We want to find, among 12 crystals of four elements, a crystal whose formation energy is −1.9515 eV/atom, allowing 0.1000 eV/atom. The formation energy is calculated for one candidate after another with PBEsol in SIESTA 5.4.2. For each candidate the mean nearest-neighbour distance is known from earlier calculations, and the values are as follows.

```
candidate           mean nearest-neighbour distance (Å)
Ba2NbRuO6 (Pmmm)                                 2.1529
Li4H3ClO3 (P2_1/m)                               1.4614
ZnHg7Te5Se3 (R3m)                                2.7293
Na2TaBiO6 (P4/mmm)                               2.1571
NaLi2LaP2 (P-3m1)                                2.6784
BaSrRu2O6 (Imm2)                                 2.1051
Y2BrNF2 (P-6m2)                                  2.3756
YScInN3 (Imm2)                                   2.2906
AlIn6As2P5 (I4mm)                                2.6375
Na4SrCO (P-6m2)                                  2.4035
TiTaAl9Mo (Fmm2)                                 2.6789
ZrSiGeO6 (P2)                                    1.7092
```

Among crystals of four elements, a larger mean nearest-neighbour distance has mostly gone with a higher formation energy in earlier results. We use this to decide which candidate to try.

For TiTaAl9Mo, the first candidate, the formation energy is −0.3599 eV/atom. Since the value is too high, we pick a candidate with a smaller mean nearest-neighbour distance. That is BaSrRu2O6, at 2.1051 Å, which yields −1.9635 eV/atom. With this crystal the target of −1.9515 eV/atom is met, and the search ends after two runs.